Among 8 crystals of space group R-3c that contain oxygen, one with a Debye temperature of 123.78 K, within 10.00 K, is sought. Calculations use PBEsol in the unnamed plane-wave code, for one candidate at a time.

Earlier calculations give the volume per atom of each candidate. The table lists these values.

| candidate | volume per atom (Å³) |
|---|---|
| LiBiO3 | 11.95 |
| Y2O3 | 14.28 |
| Cs6BrCl3O | 38.24 |
| AlInO3 | 9.95 |
| Al2O3 | 8.56 |
| TaAgO3 | 11.95 |
| MgCO3 | 9.31 |
| Sc2O3 | 11.51 |

Earlier results for crystals of space group R-3c that contain oxygen show that those with a larger volume per atom mostly have a lower Debye temperature. This guides the choice of candidate.

First comes AlInO3. Its result is 529.85 K. The value exceeds the target. A larger volume per atom is called for. Cs6BrCl3O has 38.24 Å³ and gives 124.82 K. This is the crystal that was looked for. The search took two runs.